**Choice of strain along [0001] under uniaxial stress for a required density in CaCo4O8 (R-3m)**

This memo tracks a search on CaCo4O8 (R-3m). The strain along [0001] under uniaxial stress is varied until the density is 4.539 g/cm³ within 0.005 g/cm³. All runs use PBEsol in Quantum ESPRESSO 7.5. We can run at -1, 0, +1 and +2 % and at no other setting.

We begin at 0 % and get 4.607 g/cm³. Current result: too high. From physics, stretching a crystal usually lowers its density. So the search moves to +2 %. Result: 4.536 g/cm³. That meets the target of 4.539 g/cm³ within the tolerance. No further runs are needed.